### Screening crystals that contain gallium for a target band gap

The question is which of 11 crystals that contain gallium has a band gap of 0.6 eV, within 0.1 eV. The band gap is calculated for one candidate at a time with PBE in SIESTA. All structures were relaxed with PBEsol before these calculations were carried out. Already known for each candidate is the mean atomic mass, as listed here:

| candidate | mean atomic mass (u) |
|---|---|
| Al3GaIr4 (Im-3m) | 114.9 |
| AlGaB2N4 (P3m1) | 21.8 |
| ScGaO3 (C2/m) | 32.5 |
| Al5GaSbAs5 (Pm) | 58.4 |
| Ti3Ga2Cu3B (Amm2) | 53.8 |
| GaIn2BN4 (P3m1) | 45.8 |
| Ga2SbP (P3m1) | 73.0 |
| Y2AlGaPt8 (Cmmm) | 152.9 |
| GaInS3 (R3c) | 56.1 |
| Al2GaInSbAs3 (P2_1) | 73.1 |
| V3Ga3N8 (Pm) | 33.9 |

The choice was guided by a trend seen in earlier results for crystals that contain gallium: a higher mean atomic mass mostly comes with a smaller band gap. The first candidate is Ti3Ga2Cu3B, for which a band gap of 0.0 eV is obtained. The value is too low. A candidate with a lower mean atomic mass, ScGaO3 at 32.5 u, was calculated next and yields 3.5 eV. The linear estimate based on the last two points gives a mean atomic mass of about 50.1 u. Among the candidates not yet calculated, GaIn2BN4 is closest at 45.8 u. It gives 0.5 eV. The search therefore stops here, since this is the crystal that was sought.